The Young's modulus of SrO (rock salt) is to be brought to 160.8 GPa, within 3.0 GPa, by a suitable choice of share of Sr replaced by Mg. The calculations use PBEsol in Quantum ESPRESSO. Calculations can be run only at the settings 0, 25, 50 and 75 %, so the answer has to be taken from among these values.

The result of the first run, at 0 %, is 148.0 GPa. The search began at the edge of the available settings, where the result came out too low. This leaves one direction open, and the run with 25 % gives 160.8 GPa. This is close enough to the target to fall within the tolerance, and the search finishes with two runs.